**The biaxial strain in the (010) plane at which NiCu5Sn2 (Amm2) reaches a set density**

At which biaxial strain in the (010) plane does the density of NiCu5Sn2 (Amm2) come to 9.40 g/cm³, within 0.01 g/cm³? The search answers this with r2SCAN calculations in VASP. Calculations are available only at -3, -2, -1 and 0 %.

Run 1 is at 0 % and gives 9.24 g/cm³. A result that is too low calls for a change of setting. The change is chosen because stretching a crystal usually lowers its density. -1 % is taken next. It yields 9.30 g/cm³.

The last two runs define a straight line. It meets the target at about -2.7 %. The next run is at -3 %, the nearest available setting, and gives 9.40 g/cm³. The tolerance is met. The search took three runs in total.